# Worked example: which of the crystals that contain ruthenium has the wanted density

There are 9 candidates, all of them crystals that contain ruthenium. We want one with a density of 8.161 g/cm³, accurate to 0.200 g/cm³. The calculations use PBE, run in Quantum ESPRESSO 7.5. The table below gives the known mean atomic mass of every candidate.

| candidate | mean atomic mass (u) |
|---|---|
| Ru3O4 (Fd-3m) | 52 |
| NiRuSi2 (P4/mmm) | 54 |
| Sr2RuMoO6 (I4/m) | 47 |
| Al2CuIrRu2 (P4/mmm) | 85 |
| AlRu2W (Heusler) | 103 |
| FeRuSi4 (P4/mmm) | 45 |
| La2CuRuSb4 (P-4m2) | 116 |
| RuRe (P-3m1) | 144 |
| ZrNiRuSi2 (I-4m2) | 61 |

Earlier results give us a guide for crystals that contain ruthenium. The mean atomic mass and the density mostly rise together in them. So a higher mean atomic mass points to a higher density.

1. Step 1: calculate FeRuSi4. The result is 5.342 g/cm³.
2. The last result lies below the target. We pick Al2CuIrRu2, since its mean atomic mass of 85 u is higher. Its result is 10.553 g/cm³.
3. We draw a straight line through the last two results. It reaches the target near a mean atomic mass of 67 u. The closest candidate left is ZrNiRuSi2 (61 u), which gives 6.935 g/cm³.

Consider the range that the search rule and the earlier results allow. The wanted mean atomic mass lies between 61 u and 85 u. We check the untried candidates against this range. None of them falls inside it. The best result remains 6.935 g/cm³, obtained for ZrNiRuSi2.